Our goal is a band gap of 1.675 eV, within 0.200 eV, among 13 crystals of four elements. We compute the band gap of one candidate after another with MS2 in GPAW 26.7.0. r2SCAN supplies the relaxed structures on which these calculations rest. The table lists the mean atomic mass of each candidate, which we already know.

```
candidate   structure  mean atomic mass (u)
ZrHf2MoN4        P4mm                    75
YScNb2O8           P2                    37
Al3GaIn2P6       P3m1                    47
Ta3Ge2PbC2       Cmm2                   115
ZnAg2PbS4       I-42m                    77
LuScTa2O8          Cm                    59
LaYSc2O6        P-3m1                    41
Al2Ga4AsP5         P1                    47
Zr3Mo3C2N4       P3m1                    53
SiGeN2O          P2_1                    29
V4AsPC2         P-3m1                    42
AlInAsP          P3m1                    62
Hf3TaSiC         Aem2                   126
```

Among crystals of four elements, a higher mean atomic mass mostly goes with a smaller band gap, according to earlier results. This guides our next pick.

For Hf3TaSiC, our first candidate, the band gap is 0.000 eV.

The value is too low. Next comes ZnAg2PbS4, whose mean atomic mass of 77 u is lower, and it gives 0.000 eV.

Since the value lies below the target, we move to a lower mean atomic mass and take Al3GaIn2P6, at 47 u. It yields 1.603 eV.

We find our crystal in Al3GaIn2P6, with 1.603 eV, after three runs.